Screening of crystals of space group P3m1 that contain tantalum for a given formation energy

Target: formation energy of 0.129 eV/atom (tolerance 0.030 eV/atom). Candidates: 10 crystals of space group P3m1 that contain tantalum. Method: PET-MAD-S 1.6, UPET, one candidate per run. The table lists the volume per atom of every candidate, taken from earlier calculations.

```
candidate,volume per atom (Å³)
Ta2VCN2,10.30
HfTa2SiC4,13.57
Hf2Ta,20.47
Ta5Ge3PbC3,18.01
TaW2MoN4,10.24
TaVC,12.37
Ta2GeSn,22.48
TaW2Mo2C5,10.69
TaAl2W,16.30
TaNbC,13.95
```

In earlier results for crystals of space group P3m1 that contain tantalum, volume per atom and formation energy mostly rise together: a larger volume per atom means a higher formation energy. This informs which candidate is tried.

1. First calculated: TaNbC, with a formation energy of -0.674 eV/atom.
2. Below target. A candidate with a larger volume per atom is taken: Hf2Ta, volume per atom = 20.47 Å³, giving 0.118 eV/atom.

The crystal sought has been found, after two runs.